For WMo (Cmmm), we seek the biaxial strain in the (100) plane that brings the density to 14.842 g/cm³, allowing a deviation of 0.030 g/cm³. The values come from MACE 0.3.16 calculations with MACE-MPA-0. Calculations are available at -3, -2, -1 and 0 % and at no other settings.

A first calculation is made at 0 % and returns 14.665 g/cm³. The value so far is too low. Since stretching a crystal usually lowers its density, the next setting is -2 %, which gives 15.007 g/cm³. Fitting a straight line to the last two runs gives an estimate of about -1.0 % for the target. With -1 % as the nearest available setting, the result is 14.838 g/cm³. That is close enough to the target of 14.842 g/cm³, so no further run is needed.